The share of Se replaced by S that gives HfTeSe (single layer) a chosen mean nearest-neighbour distance

At which share of Se replaced by S does the mean nearest-neighbour distance of HfTeSe (single layer) reach 2.675 Å? A deviation of 0.004 Å is allowed. The runs use PBE in GPAW 26.7.0. The settings at which a calculation may be performed are restricted to 0, 25, 50, 75 and 100 %.

The search begins at 0 %. There the value is 2.754 Å. The first run used a setting at one end of the range. Its result was too high. Only settings on one side remain. The next run uses 25 %. It gives 2.709 Å. A linear estimate puts the target near 44 %. The nearest setting available is 50 %. There the result is 2.687 Å. A straight line through the last two runs reaches the target at about 64 %. The nearest available setting is 75 %. It gives 2.678 Å. The value is close enough to the target. No further runs are needed.